At which share of Ge replaced by C does SiGe (Ama2) reach a mean nearest-neighbour distance of 1.9603 Å, within 0.0300 Å? This is answered with PBE calculations in VASP. Only the settings 0, 25, 50, 75 and 100 % are available for calculation.

At 75 %, the first run yields 1.8554 Å. The result is below the target. A second run at 50 % is needed to find the direction. It gives 1.9698 Å. This is within the tolerance. The search is complete. Exactly 1.9603 Å corresponds to about 52.1 % when interpolated between the runs.